### Adjusting strain along [0001] under uniaxial stress to reach a target uniaxial stress for Ga3In5Se6S2 (P3m1)

At which strain along [0001] under uniaxial stress does the uniaxial stress of Ga3In5Se6S2 (P3m1) equal 0.61 GPa, within 0.06 GPa? PET-MAD-S 1.6+D3(BJ) calculations in UPET are used to answer this. Runs are available at -1.6, -0.8, +0.8 and +1.6 % and at no intermediate or further settings.

Starting at −0.8 %, the calculated value is −0.34 GPa.

Because more stretching needs more tensile stress, a value that is too low indicates which side to search. The next setting was +1.6 %, and the result was 0.57 GPa.

This is sufficiently close to the target of 0.61 GPa, so the search ends after two runs.